Sought: the biaxial strain in the (0001) plane at which GaBP2 (P3m1) has a band gap of 1.22 eV, within 0.01 eV. Calculated with HSE06@PBE in GPAW. The structures used here were relaxed with PBEsol in advance. Runs are possible only at the following settings: 0, +1, +2 and +3 %.

Starting at 0 % gives 1.02 eV. The result of the first run, made at an end of the range, is too low. Only settings on one side are left, and +1 % comes next, giving 1.13 eV. A straight line through the last two runs reaches the target at about +1.8 %. The nearest available setting, +2 %, gives 1.22 eV. This is within the tolerance. The search is complete after three runs.

The following table collects the runs in the sequence in which they were performed.

| strain (%) | band gap (eV) |
|---|---|
| 0 | 1.02 |
| 1 | 1.13 |
| 2 | 1.22 |